We want to find the biaxial strain in the plane normal to [111] at which BaZrO3 (cubic perovskite) has a shortest interatomic distance of 2.105 Å, with a tolerance of 0.001 Å. To do this, we run PBE calculations in the unnamed plane-wave code at several settings. Runs were not possible at arbitrary settings. We could use -2.5, -2, -1.5, -1, -0.5 and 0 % and no others.

We begin at 0 % and obtain 2.114 Å.

The result so far is too high. Since stretching a crystal usually moves its atoms apart, the next setting should lie on the side that corrects this, so we ran -1.5 %, which gave 2.101 Å.

Assuming the result changes linearly through the last two runs, the target lies at about -1.04 %. Using the nearest possible setting, -1 %, we obtain 2.105 Å.

That is close enough to the target of 2.105 Å, and no further runs were needed. In total the search took three runs.